Tuning the density of Zr3HfO8 (P-4m2) through the biaxial strain in the (001) plane

Our aim is a density of 7.07 g/cm³ for Zr3HfO8 (P-4m2), within 0.01 g/cm³, by choosing the biaxial strain in the (001) plane. We find the right setting through r2SCAN calculations done with VASP 6.6.1. For this question, results are available only for -0.8, 0, +0.8 and +1.6 %.

A first run at +1.6 % gives a value of 6.98 g/cm³. The result is too low. Physics helps with the next choice here: stretching a crystal usually lowers its density. Following this, we move to 0 %, which gives 7.16 g/cm³. If we draw a straight line through the last two results, it meets the target near +0.80 %. We therefore run at +0.8 %, the closest available setting, and obtain 7.07 g/cm³. That lies close enough to the target of 7.07 g/cm³, and the search is complete after three runs.